### Minimum direct gap across crystals of three elements: a search for a target value

We search among 11 crystals of three elements for one with a minimum direct gap of 1.77 eV within 0.09 eV, computing one candidate at a time with LDA in Quantum ESPRESSO. The structures come from a prior relaxation with r2SCAN+D3(BJ).

We start from the mean atomic mass, which is known for all candidates:

| candidate | mean atomic mass (u) |
|---|---|
| ZrGeTe4 (Cmc2_1) | 112.38 |
| ScHO2 (R-3m) | 19.49 |
| WSeS (P6_3mc) | 98.29 |
| B2AsN (Cmm2) | 27.64 |
| Ga2SeS (P3m1) | 62.62 |
| WTeS (R3m) | 114.50 |
| ZrBrN (Pmmn) | 61.71 |
| Mo4Se3S5 (Cm) | 65.08 |
| NbCl3O (P4_2/mnm) | 43.05 |
| BiSbTe3 (R3m) | 142.71 |
| CdSnO2 (P4mm) | 65.78 |

Among crystals of three elements, a higher mean atomic mass has mostly gone together with a smaller minimum direct gap in earlier results, and the search makes use of this.

Candidate one is ZrGeTe4, which yields 0.28 eV.

Since the result is too low, we go to a lower mean atomic mass: Ga2SeS, at 62.62 u, gives 1.00 eV.

To raise the result, we pick NbCl3O, whose mean atomic mass is lower at 43.05 u. The calculation gives 2.41 eV.

A linear estimate from the last two results places the target near a mean atomic mass of 51.93 u. We take ZrBrN, the closest remaining candidate at 61.71 u, and obtain 1.73 eV.

With its value inside the tolerance around the target of 1.77 eV, this crystal completes the search after four runs.